Search among crystals with the rock-salt structure for a target effective electron mass

Search over 11 crystals with the rock-salt structure for an effective electron mass of 0.408 mₑ, to within 0.006 mₑ. Calculations: GLLB-SC in GPAW, one crystal at a time. Geometries: taken from a prior relaxation with PBEsol.

From previous calculations, the minimum direct gap of each candidate is as follows.

| candidate | minimum direct gap (eV) |
|---|---|
| SrSe | 4.83 |
| CaO | 7.60 |
| TlCl | 4.06 |
| KCl | 9.97 |
| BaTe | 3.47 |
| MgO | 8.28 |
| SrTe | 4.05 |
| LiH | 6.31 |
| RbI | 7.35 |
| LiCl | 10.63 |
| BaO | 4.43 |

In earlier results for crystals with the rock-salt structure, a larger effective electron mass was mostly found together with a larger minimum direct gap. This steers the choice.

Run 1: CaO, with an effective electron mass of 0.628 mₑ. That is above the target. Moved to a smaller minimum direct gap with BaTe, at 3.47 eV. Result: 0.375 mₑ. From a linear estimate the target should lie at a minimum direct gap of about 4.01 eV. The nearest candidate still untried is SrTe, at 4.05 eV, which gives 0.363 mₑ. SrTe breaks the rule of thumb, moving away from the target. So the minimum direct gap does not settle the matter by itself. Carrying on. Result below target. Next candidate SrSe, whose minimum direct gap of 4.83 eV is larger. It gives 0.407 mₑ. This crystal meets the target of 0.408 mₑ. Search ended after four runs.